Lattice parameter c of SiC (wurtzite) as a function of pressure

The aim is to find the pressure at which the lattice parameter c of SiC (wurtzite) reaches 4.971 Å, within 0.006 Å. This is determined by calculations with SCAN in VASP 6.6.1. The setting can take only the values 0, 5, 10 and 20 GPa, and no others are available for calculation.

The search begins at 0 GPa, where the result is 5.043 Å.

At this stage the result was too high. It is known that pressure usually shortens the lattice parameters. Accordingly, the search moved to 5 GPa, where the calculated value was 5.006 Å.

A straight line through the last two runs reaches the target at about 9.7 GPa. The nearest available setting, 10 GPa, gives 4.973 Å.

This result lies within the tolerance, and the search ended.